### The mean nearest-neighbour distance of Ta3W2C5 (R-3m) as a function of pressure

The aim was to find the pressure at which the mean nearest-neighbour distance of Ta3W2C5 (R-3m) came to 2.195 Å, within 0.001 Å. The runs used MACE-MPA-0 in MACE. Only a fixed set of settings was available for the simulations: 0, 2, 4 and 6 GPa.

The search began at 2 GPa, which gave 2.199 Å.

The value so far was too high. Since pressure usually brings the atoms closer together, the next run used 4 GPa, which gave 2.195 Å.

That settled it. The result lay within the tolerance, and two runs had been enough.